In this exercise, we search 11 crystals of the Cu3Au type for one with a Fermi velocity of 5.90 ×10⁵ m/s, to within 0.20 ×10⁵ m/s. Each candidate is calculated separately with LDA+SOC in Elk. All calculations start from structures relaxed beforehand with PBEsol. For every candidate, the mean atomic mass is known in advance. Here are the values:

| candidate | mean atomic mass (u) |
|---|---|
| LaPd3 | 115 |
| Ni3Ge | 62 |
| MnZn3 | 63 |
| LuTl3 | 197 |
| Ni3Sn | 74 |
| LaTl3 | 188 |
| NbZn3 | 72 |
| Ni3Si | 51 |
| NbIr3 | 167 |
| TiZn3 | 61 |
| TaIr3 | 189 |

Among crystals of the Cu3Au type, earlier results show the Fermi velocity mostly rising with the mean atomic mass: a higher mean atomic mass usually means a higher Fermi velocity. This guides the search.

Our first run is for Ni3Sn, which gives 1.48 ×10⁵ m/s. Since we are below the target, we move to a higher mean atomic mass and try LuTl3, with a mean atomic mass of 197 u. This gives 6.54 ×10⁵ m/s. Fitting a straight line through the last two results, the target lies near a mean atomic mass of 181 u. So we try LaTl3, with a mean atomic mass of 188 u, and obtain 4.98 ×10⁵ m/s. The last two results, joined by a straight line, point to a mean atomic mass of about 193 u. Among those left, TaIr3 is closest at 189 u. It gives 5.78 ×10⁵ m/s. This lies within the tolerance of the target, so we have found our crystal.